We look for a crystal with a net spin moment per atom of 0.83 μB, give or take 0.07 μB, among 10 crystals of space group I4mm. Each candidate is calculated in turn with r2SCAN in the unnamed plane-wave code. The crystal structures had been relaxed with PBE before these calculations.

The table below gives the density of states near the Fermi level for each candidate, taken from earlier calculations.

\begin{tabular}{lr}
\hline
candidate & DOS within 0.2 eV of the Fermi level (states/eV per atom) \\
\hline
ZrHfCrN3 & 0.262 \\
Co3Ni2Cu2 & 0.799 \\
Fe2Co3Ni2 & 0.786 \\
SrMgVO4 & 0.286 \\
Mn2Co3Ni2 & 0.875 \\
TaVSe5 & 0.482 \\
Co3Ni2Pd2 & 0.925 \\
ZrTi3CrN5 & 0.370 \\
SrVZnO4 & 0.488 \\
FeCoNi & 0.766 \\
\hline
\end{tabular}

To choose among the candidates, we relied on a trend seen in earlier results for crystals of space group I4mm: a higher density of states near the Fermi level mostly comes with a larger net spin moment per atom.

The search begins with TaVSe5. Its net spin moment per atom is 0.13 μB. The result is below the target. We therefore pick FeCoNi, whose density of states near the Fermi level is higher at 0.766 states/eV per atom, and obtain 1.85 μB. Too high, so we move to a lower density of states near the Fermi level. The candidate SrVZnO4 has 0.488 states/eV per atom and gives 0.14 μB. It is worth recording how this search ended. The runs completed so far, read alongside the search rule, indicate that the crystal we are looking for should have a density of states near the Fermi level between 0.488 states/eV per atom and 0.766 states/eV per atom. None of the remaining candidates lies in that window, so the search closes without a result. Of the crystals computed, SrVZnO4 came closest, with 0.14 μB.